The question is which of 11 crystals of space group C2 has a band gap of 3.896 eV, within 0.200 eV. I calculated the band gap for one candidate at a time, with r2SCAN in GPAW.

Each candidate's mean nearest-neighbour distance is known from earlier calculations, as follows:

| candidate | mean nearest-neighbour distance (Å) |
|---|---|
| In5As3N2 | 2.321 |
| Pd5Pt3Mo4 | 2.724 |
| ZrSi2GeO8 | 1.666 |
| YScSi2O7 | 1.731 |
| AlIn3As2P2 | 2.471 |
| ZrHfTi2Si6Ge2 | 2.611 |
| Nb3AsP2 | 2.545 |
| In2CuAgTe2Se2 | 2.559 |
| TiGe4SnO12 | 1.770 |
| Ta3NbN4 | 2.213 |
| HfTiSi3Ge | 2.607 |

Earlier results for crystals of space group C2 show that those with a larger mean nearest-neighbour distance mostly have a smaller band gap. I used that to choose among the candidates.

1. Ta3NbN4 came first. Its band gap is 0.658 eV.
2. Too low, so I picked ZrSi2GeO8, whose mean nearest-neighbour distance is smaller at 1.666 Å. Its result is 5.250 eV.
3. The linear estimate from the last two results points to a mean nearest-neighbour distance near 1.827 Å. The closest remaining candidate is TiGe4SnO12, with 1.770 Å. Its result is 3.781 eV.

That settles it, after three runs in total.